Goal: find the strain along [11-20] under uniaxial stress at which the volume per atom of HfBe2 (P6/mmm) reaches 12.94 Å³, within 0.01 Å³. Calculations with MS0 in VASP 6.6.1. The grid of settings is fixed at 0, +0.75, +1.5 and +2.25 %, so every run has to use one of these.

The starting run, at 0 %, yields 12.87 Å³.

Current result: too low. Because stretching a crystal usually gives it more volume, +1.5 % is the setting to try next. The run gives 13.00 Å³.

Drawing a line through the last two results gives about +0.81 %. At +0.75 % the result is 12.94 Å³.

That meets the target of 12.94 Å³ within tolerance. Search closed after three runs.